Target degree of spin polarisation near the Fermi level search in crystals that contain ruthenium

Sought here is a crystal among 11 crystals that contain ruthenium with a degree of spin polarisation near the Fermi level of 20 %, within 3 %. Values come from r2SCAN in the unnamed code, one candidate at a time. Relaxation of the structures had been done with PBEsol ahead of these runs.

Each candidate's mean atomic mass is known in advance and listed below.

```
candidate                  mean atomic mass (u)
SrCaRu2O6 (P4/mmm)                           43
CoNiRu2 (Pmmm)                               80
CoRuSiGe (P2_1)                              65
Sr2RuPbO6 (P4/mmm)                           58
SrCdRuO4 (I4mm)                              52
Sr2ZrRuO6 (I4/m)                             46
Ti4NiRu5 (P4/mmm)                            76
GaRu6Sn (P-6m2)                              99
CaRuO3 (cubic perovskite)                    38
Sr2ZrRuO6 (P4/mmm)                           46
CoRu (Pm)                                    80
```

The choice is guided by earlier results for crystals that contain ruthenium: where the mean atomic mass is higher, the degree of spin polarisation near the Fermi level is mostly lower. A first calculation, for SrCaRu2O6, returns 72 %. Above target, so the search moves to a higher mean atomic mass: Ti4NiRu5 at 76 u gives 16 %. That is too low, so a crystal with a lower mean atomic mass is next: CoRuSiGe, whose mean atomic mass is 65 u. It gives 22 %. That matches the target of 20 %, so this is the crystal the search was looking for. Total: three runs.